This search looks for the biaxial strain in the (0001) plane at which the density of Al5InN6 (P3m1) comes to 4.292 g/cm³, within 0.009 g/cm³, using PBEsol in VASP. Our setup supports runs at -3, -2, -1 and 0 % only.

The search begins at −1 %, with a result of 4.168 g/cm³. The value so far is too low. Since stretching a crystal usually lowers its density, the search moves to −3 %, which gives 4.294 g/cm³. This value falls within the tolerance, and the search concludes. By interpolation, the runs give about −2.97 % as the setting for exactly 4.292 g/cm³.